### Mean nearest-neighbour distance of InTlAsBr (Fmmm) as a function of biaxial strain in the (001) plane: locating a target value

For InTlAsBr (Fmmm), the biaxial strain in the (001) plane is sought at which the mean nearest-neighbour distance equals 2.8937 Å within 0.0030 Å. The search uses PBE as implemented in VASP 6.6.1. The set of permitted settings is limited to -1.5, 0, +1.5 and +3 %, and any run must use one of these.

The search begins at 0 %, where the value is 2.9085 Å. It is known that stretching a crystal usually moves its atoms apart. With the present value too high, the search therefore moves to −1.5 %, which returns 2.8925 Å. This is within tolerance of the target, so the search ends here.